One candidate at a time, calculations with PBE in Quantum ESPRESSO determine the formation energy until one of 12 crystals that contain hafnium gives −0.5283 eV/atom within 0.1000 eV/atom.

The table below lists the mean nearest-neighbour distance for each candidate, taken from earlier calculations.

| candidate | mean nearest-neighbour distance (Å) |
|---|---|
| HfCdO3 (R32) | 2.13 |
| HfTiZn2O6 (C2/m) | 1.96 |
| ZrHfTi2O8 (I-4m2) | 1.86 |
| HfNb2GeO8 (Cm) | 1.94 |
| Hf3CN2 (Cmcm) | 2.27 |
| Sr2Hf2Pb2Bi (Cc) | 3.06 |
| Hf2VCN2 (P3m1) | 2.18 |
| HfFePdSi2 (I-4m2) | 2.45 |
| HfTi3CN3 (R3m) | 2.16 |
| Ba2HfSi2O8 (P4bm) | 1.84 |
| Hf2Ni2Sn (P4/mbm) | 2.64 |
| HfSi2O6 (C222) | 1.66 |

In earlier results for crystals that contain hafnium, the formation energy is mostly higher when the mean nearest-neighbour distance is larger. The candidates are chosen with this in mind. The first candidate is HfNb2GeO8. Its formation energy is −2.5434 eV/atom. That is too low, so the next candidate has a larger mean nearest-neighbour distance: Hf2Ni2Sn, with a mean nearest-neighbour distance of 2.64 Å. It gives −0.5576 eV/atom. This crystal is the one the search looks for, so the search stops here.